Among 12 crystals of space group P2_13, we look for one whose volume per atom lies within 0.2 Å³ of 13.0 Å³. The calculations use Quantum ESPRESSO 7.5 at the LDA level, one candidate at a time. The table below gives the known mean atomic mass of every candidate.

```
candidate  mean atomic mass (u)
RuSi                       64.6
OsSi                      109.2
RhSn                      110.8
CoSi                       43.5
TcSi                       62.5
MgPt                      109.7
MnGe                       63.8
PdAsSe                     86.8
FeSi                       42.0
NiAsSe                     70.9
HfSO                       75.5
RuGe                       86.8
```

The choice of candidate is guided by earlier results for crystals of space group P2_13: in these, the mean atomic mass and volume per atom mostly rise together, so a higher mean atomic mass points to a larger volume per atom.

1. For the first candidate, RuGe, the result is 13.8 Å³.
2. As the value exceeds the target, a crystal with a lower mean atomic mass is chosen next. This is HfSO, at 75.5 u, and the result is 14.7 Å³.
3. Unexpectedly, HfSO moves the result away from the target, indicating that more than the mean atomic mass is at work. Further candidates are therefore calculated. As the value exceeds the target, a crystal with a lower mean atomic mass is chosen next. This is TcSi, at 62.5 u, and the result is 13.0 Å³.

As this falls within the tolerance, the search ends with this crystal after three runs.